In this section, the pressure was sought at which the density of Ti2Al5Co (P4/mmm) reached 4.27 g/cm³ to within 0.01 g/cm³. The runs were made with PBEsol in VASP. No settings other than 0, 1.5, 3 and 4.5 GPa could be used for the runs.

At 0 GPa, the first calculation yielded 4.14 g/cm³. Because pressure raises the density, and the value up to this point was too low, 1.5 GPa was taken as the next setting. It yielded 4.19 g/cm³. A linear estimate from the last two runs placed the target near 3.9 GPa. The run was made at the nearest available setting, 4.5 GPa, and gave 4.28 g/cm³. With this value inside the tolerance, the search was complete after three runs.